Among 11 crystals of space group I-4, one with an elastic constant C13 of 125.57 GPa, within 4.00 GPa, is sought. The elastic constant C13 is obtained with SevenNet-0 in SevenNet, one candidate per run.

Earlier calculations give the mean nearest-neighbour distance for every candidate, as shown in the following table.

<table>
<tr><th>candidate</th><th>mean nearest-neighbour distance (Å)</th></tr>
<tr><td>Hf2SiGeO8</td><td>1.7976</td></tr>
<tr><td>Mg2SiSnAs4</td><td>2.4874</td></tr>
<tr><td>Ca2WTeO8</td><td>1.9486</td></tr>
<tr><td>Zr2TiSiO8</td><td>1.8290</td></tr>
<tr><td>Sr2WTeO8</td><td>1.9704</td></tr>
<tr><td>ZrHfGe2O8</td><td>1.8543</td></tr>
<tr><td>ZrHfTiGeO8</td><td>1.8830</td></tr>
<tr><td>Mg2SiSnP4</td><td>2.3797</td></tr>
<tr><td>Cd4SiGeO8</td><td>1.8669</td></tr>
<tr><td>Mg2SiSnN4</td><td>1.9011</td></tr>
<tr><td>Mg2SiSnSb4</td><td>2.7060</td></tr>
</table>

The candidates are crystals of space group I-4. For such crystals of space group I-4, earlier results link a larger mean nearest-neighbour distance with a lower elastic constant C13 in most cases. The choice relies on this link.

The first calculation, for Mg2SiSnP4, yields an elastic constant C13 of 51.10 GPa. The result is too low, so the next candidate has a smaller mean nearest-neighbour distance: Cd4SiGeO8, at 1.8669 Å. It gives 61.96 GPa. The value falls short of the target, so the search moves to a smaller mean nearest-neighbour distance. Zr2TiSiO8, at 1.8290 Å, gives 124.32 GPa. This crystal is the one that was looked for, and the search ends here.